The task is to pick from 13 crystals of space group Immm the one whose band gap is 1.74 eV, to within 0.06 eV. Each candidate in turn is calculated with r2SCAN, using VASP. PBE was used for the relaxation that preceded these calculations. We already have the mean atomic mass for all candidates. The table lists it.

| candidate | mean atomic mass (u) |
|---|---|
| YSc4GaIn2N8 | 42.5 |
| CsFeS2 | 63.2 |
| Sc2InN3 | 41.1 |
| ZrTi2N3 | 38.2 |
| Co3Ir2 | 112.2 |
| YSc4N5 | 33.9 |
| Sc2AlN3 | 26.5 |
| Ti2TaVO8 | 38.0 |
| CoH4Cl2O2 | 18.4 |
| TiVGe2 | 61.0 |
| YSc2N3 | 36.8 |
| Sc2GaN3 | 33.6 |
| Mg3Ag | 45.2 |

Earlier results on crystals of space group Immm show mean atomic mass and band gap moving in opposite directions in most cases. So a higher mean atomic mass points to a smaller band gap.

1. The first candidate is Co3Ir2. Its band gap comes out as 0.00 eV.
2. Since the value is too low, the next candidate has a lower mean atomic mass. That is Mg3Ag, with 45.2 u. Its result is 0.00 eV.
3. The result falls short of the target, so a lower mean atomic mass is needed. CoH4Cl2O2 has 18.4 u and gives 1.70 eV.

This is the crystal we looked for.